The question is at which thickness of a film with (100) faces the work function of AlFe2B2 (Cmmm) reaches 4.929 eV, within 0.008 eV. I answered it with PBEsol calculations in GPAW 26.7.0. Only the following settings are available for the runs: 4.3, 5.8, 7.2 and 8.7 Å.

Starting at 5.8 Å, the run gives 4.832 eV. This falls short of the target. To find out which way to move, the next run is at 7.2 Å, and it comes out at 4.934 eV. The result is within the tolerance around the target, which ends the search after two runs.